The aim of this part was to find the biaxial strain in the (010) plane at which the volume per atom of Si2N2O (Cmc2_1) reached 11.74 Å³, within 0.04 Å³. To answer this, calculations were run with PBEsol in VASP. For this question, the available settings were -4.5, -3, -1.5 and 0 %, and each run used one of these values.

A first run was made at 0 %. It gave 12.00 Å³. At this point the value was too high. From physics, stretching a crystal usually gives it more volume. Following this, -1.5 % was run next and gave 11.72 Å³. As this was close enough to 11.74 Å³, the search was finished.